The task is to find which of 11 crystals of space group P1 has a formation energy of −1.4930 eV/atom, within 0.0600 eV/atom. For this, the formation energy of one candidate after another is calculated with PBEsol, using Quantum ESPRESSO.

The following table lists the mean atomic mass of each candidate, which is already known.

```
candidate,mean atomic mass (u)
Mg3ZnSi4As8,53.13
PtPb3P2,146.44
AlGa10SbP12,50.74
TaNbSb2,129.34
Si6Ge3Sn2C,52.99
Si3GeN4O2,24.49
ScGa4In3N8,48.77
Si2GeSnO8,31.29
Ga3In2AsN4,56.98
Al5Ga3In4As6P6,59.95
Ge3Se4O2,62.86
```

The choice of candidates can be guided by earlier results for crystals of space group P1. In those, the formation energy was mostly higher when the mean atomic mass was higher.

To begin with, the formation energy of Al5Ga3In4As6P6 is calculated. It is −0.3276 eV/atom. A lower mean atomic mass should bring the value down, so Si3GeN4O2 is chosen, with 24.49 u. Its result is −1.4855 eV/atom. With this crystal the target is reached, so no further candidates need to be calculated.